At what biaxial strain in the (110) plane does Sr2TiMoO6 (I4/m) have a density of 5.791 g/cm³, within 0.010 g/cm³? This is determined by calculation, using PBEsol in SIESTA. Runs are limited to -1, 0, +1 and +2 %, and no intermediate settings are available.

The initial run was made at 0 % and gave 5.709 g/cm³. With the current result too low, the search moves to −1 %, because stretching a crystal usually lowers its density. The new value is 5.792 g/cm³. That lies within tolerance, and no further runs are needed.